# Shear strain between [001] and [110] as a control parameter for the band gap of K2Te (antifluorite)

The question addressed here is at which shear strain between [001] and [110] the band gap of K2Te (antifluorite) reaches 3.902 eV, within 0.005 eV. It is answered by G0W0@PBE calculations in ABINIT 10.8.3. Prior to these calculations, all structures were relaxed with LDA. Within the present scheme, calculations are possible exclusively at 0, +2.25, +4.5 and +6.75 %.

A first calculation at 0 % gives 3.963 eV. The search began at an extreme of the available settings. The value obtained there was too high, which leaves only settings on one side. Of these, +4.5 % is taken next and gives 3.901 eV. Since this is within the tolerance, the search terminates here, having required two runs.